We want to find, among 9 crystals of space group P2 that contain silicon, one whose density is 5.51 g/cm³ to within 0.08 g/cm³. Each candidate is calculated in turn with rev-vdW-DF2 in CP2K. The candidates and their known mean atomic mass are these:

| candidate | mean atomic mass (u) |
|---|---|
| HfTa2Si2Ge4 | 99 |
| TiNbVSi6 | 40 |
| TaNbVSi6 | 55 |
| NbVMoSi6 | 45 |
| HfTiMo2Si8 | 54 |
| HfTiTa2Si8 | 68 |
| HfTiNb2Si8 | 53 |
| HfNbVSi6 | 55 |
| NbVWSi6 | 55 |

For crystals of space group P2 that contain silicon, a higher mean atomic mass mostly goes with a higher density, as earlier results show. We use this to choose among the candidates.

1. We begin with TiNbVSi6, which gives 4.76 g/cm³.
2. Since the result is too low, we move to NbVMoSi6, whose mean atomic mass of 45 u is higher. Its result is 5.47 g/cm³.

This is the crystal we wanted, and the search ended after two runs.